We look for a crystal among 11 crystals of space group R-3m with a bulk modulus of 194.0 GPa, to within 8.0 GPa. Each run covers one candidate, with PBEsol in the unnamed code. Earlier calculations have already provided the mean nearest-neighbour distance of every candidate:

| candidate | mean nearest-neighbour distance (Å) |
|---|---|
| SrCa | 4.0187 |
| YSc2Ga2N5 | 2.2072 |
| Co3Ir2Si10 | 2.3222 |
| CuScO2 | 1.8855 |
| Lu2C | 2.3790 |
| Rb4PdPt | 3.3693 |
| K4PdPt | 3.2488 |
| Na4PdPt | 2.9065 |
| Si5PbN8 | 1.8560 |
| Sc2PSe | 2.6253 |
| Ti3Co4Cu | 2.4334 |

Earlier results for crystals of space group R-3m show that those with a larger mean nearest-neighbour distance mostly have a lower bulk modulus. This guides the choice.

Run 1, Na4PdPt: 22.4 GPa.

The result is below the target, so the next candidate has a smaller mean nearest-neighbour distance. Si5PbN8, at 1.8560 Å, gives 251.5 GPa.

The last two results, joined by a straight line, point to a mean nearest-neighbour distance near 2.1197 Å. Among those left, YSc2Ga2N5 at 2.2072 Å is closest, and it gives 204.1 GPa.

A straight line through the last two results meets the target at a mean nearest-neighbour distance of about 2.2820 Å, so we calculate Co3Ir2Si10, the nearest remaining at 2.3222 Å, and get 190.2 GPa.

This crystal fits the target within tolerance, so the search stops here.